The strain along [100] under uniaxial stress at which Ba2IrO4 (I4/mmm) attains a density of 8.62 g/cm³, within 0.01 g/cm³, is sought through calculations with LDA in SIESTA. The computed data cover only the settings -1.5, 0, +1.5 and +3 %.

The search starts at 0 %, with 8.58 g/cm³.

It is known that stretching a crystal usually lowers its density. As the value obtained so far is too low, −1.5 % is chosen next and yields 8.62 g/cm³. This meets the target within the tolerance and concludes the search.